At what strain along [001] under uniaxial stress does the mean nearest-neighbour distance of La4BiSb3 (Pm-3m) come to 3.240 Å, within a tolerance of 0.004 Å? This is settled by calculations at the r2SCAN level in VASP. Calculations are, however, available only at -2.25, -1.5, -0.75 and 0 %, so the answer must be drawn from these settings alone.

At 0 %, the calculation yields 3.292 Å. Because stretching a crystal usually moves its atoms apart, a value that is too high indicates which side of the range to explore. The next run, at −1.5 %, yields 3.242 Å. This falls within the tolerance, and the search concludes after two runs.